Our task is to find the biaxial strain in its plane that brings the film height of ZrHfSe2S2 (single layer) to 3.303 Å, within 0.007 Å. Each trial is a calculation with optB86b-vdW, run in VASP 6.6.1. The choice is restricted. Runs are possible at -2, -1, 0, +1 and +2 %, and not at values in between.

The first run, at -1 %, gives 3.265 Å. The result is too low, but one point alone does not show the direction. A second run at -2 % gives 3.299 Å. That value is near enough to the target, so we stop after two runs.